## Locating a wanted lattice parameter a among crystals of space group P4/mmm that contain nitrogen

The lattice parameter a of 10 crystals of space group P4/mmm that contain nitrogen is calculated one by one with LDA in CP2K until one comes within 0.0100 Å of 2.9117 Å. For every candidate, the mean atomic mass is known in advance. The values are as follows.

| candidate | mean atomic mass (u) |
|---|---|
| Zr3TiN4 | 47.2 |
| ScAlN2 | 25.0 |
| GaAlN2 | 31.2 |
| TiVCN | 31.2 |
| YInN2 | 57.9 |
| YIn7N8 | 62.8 |
| ScInN2 | 46.9 |
| ScGaN2 | 35.7 |
| ZrTiN2 | 41.8 |
| ZrCrN2 | 42.8 |

Among crystals of space group P4/mmm that contain nitrogen, a higher mean atomic mass has mostly gone with a larger lattice parameter a in earlier results, and the search uses this as a guide. For the first candidate, ScInN2, the calculated lattice parameter a is 3.1985 Å. This is too high, so a crystal with a lower mean atomic mass is next: GaAlN2, whose mean atomic mass is 31.2 u. It gives 2.9083 Å. This crystal is the one that was looked for, and the search ends after two runs.